Consider Co2CS (Pmn2_1). Calculations with PBE in GPAW 26.7.0 are used to find the biaxial strain in the (010) plane at which its volume per atom equals 10.983 Å³, to within 0.010 Å³. In this exercise the calculations can be carried out only at the settings -1.5, -1, -0.5 and 0 %, so the answer must be chosen from among these values.

Starting at −0.5 %, we find 11.059 Å³. So far the value is too high. Since stretching a crystal usually gives it more volume, the next setting should lie on the side that corrects this, and we therefore try −1 %, which gives 11.002 Å³.

We are closer but not yet there, so we continue in the same direction to −1.5 %, where we find 10.950 Å³. The target of 10.983 Å³ falls between the results for −1.5 % and −1 %, two neighbouring settings, and neither of these results lies within the tolerance. The nearer is −1 %, at 11.002 Å³. If the result changed linearly between the two settings, the target would be reached at about −1.18 %.